### Finding the biaxial strain in the (11-20) plane that gives NbCrCN (P3m1) a desired volume per atom

For NbCrCN (P3m1), the biaxial strain in the (11-20) plane is sought at which its volume per atom comes to 9.64 Å³, within 0.02 Å³, by means of PBEsol calculations performed with SIESTA 5.4.2. Calculations are available only at 0, +1, +2 and +3 %, so the answer can be given only in terms of these settings.

The first setting tried is 0 %, which gives 9.53 Å³. It is established that stretching a crystal usually gives it more volume. As the value found up to this point is too low, the search continued at +1 %, where the calculation gave 9.65 Å³. This lies within the tolerance of the target, and the search therefore ends here. By interpolation between the runs, a value of exactly 9.64 Å³ corresponds to a setting of about +0.92 %.